## Finding the strain along [001] under uniaxial stress at which NiAs2 (C2/c) reaches a set maximum zone-centre phonon frequency without LO shift

Problem: at which strain along [001] under uniaxial stress does the maximum zone-centre phonon frequency without LO shift of NiAs2 (C2/c) reach 317 cm⁻¹, within 1 cm⁻¹? Calculations with PBEsol in VASP 6.6.1 answer this. Results can be obtained for 0, +1, +2 and +3 %, and for no other settings.

Starting at 0 %, the result is 323 cm⁻¹. Result of the first run: too high, at an extreme setting. That leaves the settings on one side only. Next: +1 %, which gives 317 cm⁻¹. Here the result meets the target of 317 cm⁻¹ within the tolerance, and the search is finished.